Minimum direct gap of ZnCdTe2 (P3m1) as a function of thickness of a film with (11-20) faces

The aim is the thickness of a film with (11-20) faces giving ZnCdTe2 (P3m1) a minimum direct gap of 1.738 eV, within 0.040 eV, found by PBE calculations in the unnamed plane-wave code. The runs are restricted to 4.5, 6.8, 9 and 11.3 Å.

Initially, at 4.5 Å, the value is 2.387 eV. The next run uses 9 Å and gives 1.729 eV. It lies on the only remaining side, because the first run, at an extreme setting, was too high. The target of 1.738 eV is thus met within the tolerance.